We search 11 germanium-doped crystals for one with a substitution energy of 0.50 eV to within 0.09 eV, computing each candidate in turn with PBEsol in the unnamed plane-wave code. For each candidate, the change in volume per atom is known from earlier calculations and is listed below.

```
candidate  crystal structure                      defect  change in volume (%)
SbO2                    C2/c  Ge-doped, cell of 36 atoms                  -0.3
GaAlP2                Pmc2_1  Ge-doped, cell of 32 atoms                   0.8
ThAl2            cubic Laves  Ge-doped, cell of 24 atoms                  -0.3
NaSn2                   C2/m  Ge-doped, cell of 24 atoms                  -1.7
Mn3AlIr4               Im-3m  Ge-doped, cell of 32 atoms                   0.4
TaAl5Rh4              P4/mmm  Ge-doped, cell of 40 atoms                   0.3
ZrZnN2                  P3m1  Ge-doped, cell of 36 atoms                   3.0
In2O3                   R-3c  Ge-doped, cell of 40 atoms                  -0.9
In2Pt           antifluorite  Ge-doped, cell of 24 atoms                  -1.1
ZnSe                wurtzite  Ge-doped, cell of 36 atoms                   1.9
WP2                   Cmc2_1  Ge-doped, cell of 36 atoms                   0.6
```

Among germanium-doped crystals, previous calculations indicate that those with a larger change in volume per atom tend to have a higher substitution energy. The search uses this trend.

The first candidate is Ge-doped WP2, with a substitution energy of 1.00 eV. Too high: the next candidate needs a smaller change in volume per atom. Ge-doped TaAl5Rh4, at 0.3 %, yields 1.59 eV. Against expectation, the value for Ge-doped TaAl5Rh4 moved away from the target, showing that change in volume per atom is not all that counts. To lower the result, the search moves to a smaller change in volume per atom with Ge-doped In2O3 (-0.9 %), which gives 0.51 eV. This crystal meets the target of 0.50 eV within the tolerance, so the search stops here.